Adjustment of the effective electron mass of Ta2SbAsO8 (P1) by variation of the biaxial strain in the (001) plane

The effective electron mass of Ta2SbAsO8 (P1) is to be brought to 1.72 mₑ, within 0.04 mₑ, by choice of the biaxial strain in the (001) plane. Runs at several settings are calculated with PBEsol in SIESTA. Runs may be carried out at -0.75, 0, +0.75 and +1.5 %, and at no other settings.

A first run at 0 % gives 1.97 mₑ.
The value is too high. Since the direction is not yet known, +0.75 % is tried next, and 1.73 mₑ is obtained.
The target of 1.72 mₑ is reached within the tolerance. No further settings were tried.